The question was what strain along [010] under uniaxial stress brings the volume per atom of Si5Ge (Pmma) to 20.50 Å³, give or take 0.02 Å³. I searched for the answer with r2SCAN in VASP. I can't choose the setting freely. The runs can be done at -2.4, -1.6, -0.8 and 0 % and at no other values.

I started at -1.6 % and got 20.30 Å³. The last result was too low, and since stretching a crystal usually gives it more volume, 0 % was the sensible next setting. That run gave 20.50 Å³. This is close enough to 20.50 Å³, and the search ended with that run.